## Screening crystals that contain yttrium for a target maximum zone-centre phonon frequency without LO shift

The candidates are 13 crystals that contain yttrium. The goal is a maximum zone-centre phonon frequency without LO shift of 671.9 cm⁻¹, within 10.0 cm⁻¹. Each candidate is calculated separately with PBE in the unnamed plane-wave code.

Earlier calculations give the mean nearest-neighbour distance for every candidate. They are listed below.

```
candidate	structure	mean nearest-neighbour distance (Å)
Cs2YAgF6	Fm-3m	2.444
YAl2N3	P3m1	1.960
YScO3	R-3c	2.114
YAlO3	R32	2.025
NaYZr2O6	Fm-3m	2.229
LaYAl2O6	Imm2	1.999
YSc2AlN4	R3m	2.235
LiYTe2	R3m	2.862
La2YAl3O9	P4/mmm	2.037
YGa2N3	Cmcm	2.031
YScGaN3	C2/c	2.194
YSc2GaN4	R3m	2.257
LaY4N5	R-3m	2.482
```

For crystals that contain yttrium, earlier results show a trend. Where the mean nearest-neighbour distance is larger, the maximum zone-centre phonon frequency without LO shift is mostly lower. The choice of candidates follows this trend.

1. Candidate one is YSc2AlN4. It yields 652.0 cm⁻¹.
2. The value falls short of the target. A crystal with a smaller mean nearest-neighbour distance is chosen next: YScGaN3, at 2.194 Å. It gives 614.1 cm⁻¹.
3. For YScGaN3, the value went the wrong way. The mean nearest-neighbour distance alone does not determine the result. The search goes on. Since the value is too low, the next crystal needs a smaller mean nearest-neighbour distance. YScO3 has a mean nearest-neighbour distance of 2.114 Å. Its calculated value is 669.7 cm⁻¹.

This is the crystal the search was looking for. It was found after three runs.